Question: at which biaxial strain in the (001) plane does the volume per atom of W7Mo (C2/m) reach 15.92 Å³, within 0.01 Å³? The answer is obtained from PET-OMAD-S calculations in UPET. Calculations are available only at 0, +0.5, +1 and +1.5 %.

The first run, at 0 %, gives 15.66 Å³. It is known that stretching a crystal usually gives it more volume. As the value so far is too low, the search continued with +0.5 %. The result was 15.75 Å³. The straight line through the previous two results meets the target at roughly +1.44 %, so the next run is at +1.5 %, the closest setting available. It gives 15.92 Å³. This is within the tolerance of the target, and the search ends.